Searching crystals that contain silicon for a chosen maximum zone-centre phonon frequency without LO shift

Among 14 crystals that contain silicon, one was sought with a maximum zone-centre phonon frequency without LO shift of 750.1 cm⁻¹, within 20.0 cm⁻¹. The SevenNet-0 calculations, run in SevenNet, took one candidate at a time.

For each candidate, the mean atomic mass was known beforehand:

| candidate | structure | mean atomic mass (u) |
|---|---|---|
| HfNiRuSi2 | I-4m2 | 78.9 |
| Ni2PtRuSi4 | Pm | 65.7 |
| Si5Ge | P2/m | 35.5 |
| W2Si3Ge | Amm2 | 87.4 |
| Co3Ni4PtSi4 | Pm | 59.9 |
| SnSiO4 | P6_3 | 35.1 |
| Zn2SiSnO6 | P2_1/c | 37.4 |
| NiRuSiGe | P2_1/m | 65.1 |
| Ni2SiGe | Pmc2_1 | 54.5 |
| HfTaSi2Ge2 | C2 | 93.5 |
| ZrNiSi2 | Pmn2_1 | 51.5 |
| ErMnCoSi2 | I-4m2 | 67.5 |
| Ti2TaSi2 | P4/mbm | 66.6 |
| BaSiCO | P3m1 | 48.4 |

The choice of candidates drew on a pattern seen earlier in crystals that contain silicon: where the mean atomic mass was higher, the maximum zone-centre phonon frequency without LO shift was mostly lower. The calculation for ErMnCoSi2, the first candidate, gave 360.8 cm⁻¹. Too low, and the search moved to a lower mean atomic mass, choosing Zn2SiSnO6 (37.4 u), which gave 745.5 cm⁻¹. That was close enough to 750.1 cm⁻¹, so this crystal was the one the search had been looking for. It took two runs.